**Selection from films with (11-20) faces by ionisation energy**

To find which of 13 films with (11-20) faces reaches an ionisation energy of 5.74 eV within 0.07 eV, the ionisation energy is calculated for one candidate after another with PBE in the unnamed code.

From earlier calculations, the band gap values are as follows.

| candidate | crystal structure | film | band gap (eV) |
|---|---|---|---|
| GeSn(11-20) | R-3m | 8.8 Å, H-capped | 0.2 |
| AlInO3(11-20) | R3c | 7.8 Å | 1.7 |
| Al2Ga2InSb5(11-20) | R3m | 6.7 Å | 0.2 |
| MgO(11-20) | wurtzite | 5.0 Å | 2.7 |
| K4ZnP2(11-20) | R-3m | 11.3 Å | 0.6 |
| HgSnCO(11-20) | R3m | 14.5 Å | 0.2 |
| ZnAlInO4(11-20) | R3m | 6.6 Å | 1.7 |
| Al4BiSbAs2(11-20) | R3m | 4.3 Å | 1.6 |
| Ga2SbP(11-20) | R3m | 8.3 Å | 0.9 |
| GaIn4Sb5(11-20) | R3m | 4.6 Å | 1.0 |
| Zn6Cd2TeS7(11-20) | – | 8 Å, Te at the surface | 2.2 |
| Ga5As2P3(11-20) | R3m | 4.0 Å | 1.8 |
| Ga2In2SbAsN2(11-20) | – | 7 Å, Sb at the surface | 0.2 |

Earlier results for films with (11-20) faces show that those with a larger band gap mostly have a higher ionisation energy. This guides the choice.

Starting with Al4BiSbAs2(11-20) gives an ionisation energy of 5.21 eV. The result falls short of the target. Next is a crystal with a larger band gap, Ga5As2P3(11-20) (1.8 eV), which gives 5.44 eV. The straight line through the last two results reaches the target at a band gap of about 2.1 eV, and Zn6Cd2TeS7(11-20) (2.2 eV) is closest among those left. It gives 5.96 eV. After three runs, no match was found. The results so far and the rule that guided the search place the wanted band gap between 1.8 eV and 2.2 eV, and no untried candidate falls in that range. The closest result was that of Zn6Cd2TeS7(11-20), at 5.96 eV.